Selection by band gap among crystals that contain lutetium

Among 16 crystals that contain lutetium, one with a band gap of 1.334 eV, within 0.200 eV, is sought. The band gap is calculated for one candidate at a time at the HSE06 level with the unnamed code. Known values of the mean atomic mass are given for all candidates in the following table.

| candidate | structure | mean atomic mass (u) |
|---|---|---|
| Lu2BiAs | P4/nmm | 158.5 |
| LuScV2O8 | I-4m2 | 37.5 |
| LuSiO | R-3m | 73.0 |
| LaLuSe3 | Pnma | 110.2 |
| LuVO4 | I4_1/amd | 48.3 |
| LuBiO4 | I4_1/a | 74.7 |
| Lu2BiP | P4/nmm | 147.5 |
| LaLuO3 | Pnma | 72.4 |
| Lu2TaN3O | Immm | 84.1 |
| LuWO4 | Cmmm | 70.5 |
| Lu2VBiO8 | I-4 | 61.5 |
| Lu3N2 | R-3m | 110.6 |
| LuVO4 | I4_1/a | 48.3 |
| Lu4GeSnTe2 | I-4 | 143.3 |
| Lu3MgO | Pm-3m | 113.0 |
| Lu3Sb2S | P-3m1 | 133.4 |

Among crystals that contain lutetium, a smaller band gap has mostly been found together with a higher mean atomic mass in earlier work. The selection is guided accordingly. For LaLuO3, chosen as the starting candidate, the band gap is found to be 6.361 eV. The result lies above the target, and the next candidate is therefore Lu2BiAs, whose mean atomic mass is higher at 158.5 u. A value of 0.000 eV is obtained. A linear estimate from the last two results puts the target near a mean atomic mass of 140.4 u. The nearest remaining candidate, Lu4GeSnTe2, with 143.3 u, yields 0.777 eV. Linear estimation based on the last two results indicates a mean atomic mass of roughly 132.4 u. The candidate nearest to this, Lu3Sb2S at 133.4 u, results in 0.000 eV. The value obtained for Lu3Sb2S does not follow the expected trend, suggesting that factors other than mean atomic mass play a role. Further candidates are calculated. A lower mean atomic mass is sought next because the value is too low, and Lu3N2, with a mean atomic mass of 110.6 u, gives 0.000 eV. Since this result is too low, a crystal with a lower mean atomic mass is selected next: Lu2TaN3O, with 84.1 u, which gives 1.212 eV. This crystal is therefore the one sought, and the search was ended after six runs.